## Finding the biaxial strain in the (001) plane that gives GaAlN2 (P4/mmm) a set minimum direct gap

The task is to set the biaxial strain in the (001) plane so that the minimum direct gap of GaAlN2 (P4/mmm) is 1.66 eV, give or take 0.04 eV. We use PBEsol calculations in FLEUR MaX-R8.1. The runs are limited to -2.4, -1.2, 0, +1.2 and +2.4 %.

The first run is at -1.2 %. It gives 2.37 eV. The result is too high. One run is not enough to show the direction. So we also run at -2.4 %, which gives 2.55 eV. From the last two runs, a straight line puts the target near +3.5 %. We use +2.4 %, which is nearest. This gives 1.68 eV. This result is within the tolerance. The search took three runs in total.